The search looks among 11 crystals that contain germanium for one with a minimum direct gap of 6.19 eV, within 0.20 eV. Each candidate is calculated in turn with PBE0@PBE in GPAW 26.7.0. The geometries come from an earlier relaxation with r2SCAN. The mean atomic mass of each candidate is already known. It is listed below.

| candidate | structure | mean atomic mass (u) |
|---|---|---|
| SiGe | zinc blende | 50.4 |
| SiGeO4 | C222_1 | 27.5 |
| SiGeO4 | I-4 | 27.5 |
| GeTe | R3m | 100.1 |
| Ge3N4 | I-43d | 39.1 |
| Rb2GePbO4 | C2 | 64.3 |
| Si2GeSnO8 | P3 | 31.3 |
| GeSnO4 | P321 | 42.6 |
| Hf2GeSnO8 | Cmmm | 56.4 |
| Si7Ge | P-4m2 | 33.7 |
| Ge3N4 | P6_3/m | 39.1 |

In crystals that contain germanium, the mean atomic mass and the minimum direct gap mostly move in opposite directions, as earlier results show. Those with a higher mean atomic mass thus tend to have a smaller minimum direct gap. This guided the search. GeSnO4 is calculated first. Its minimum direct gap comes out as 4.76 eV. The value is too low. The search moves to a lower mean atomic mass. SiGeO4 (C222_1), with 27.5 u, gives 7.18 eV. From the last two results, a linear estimate gives a mean atomic mass of about 33.7 u. The next candidate is Si7Ge, with 33.7 u. It gives 1.81 eV. This is too low. A crystal with a lower mean atomic mass is next. This is Si2GeSnO8, with a mean atomic mass of 31.3 u. It gives 6.19 eV. This is the crystal that was looked for. No further crystals were checked.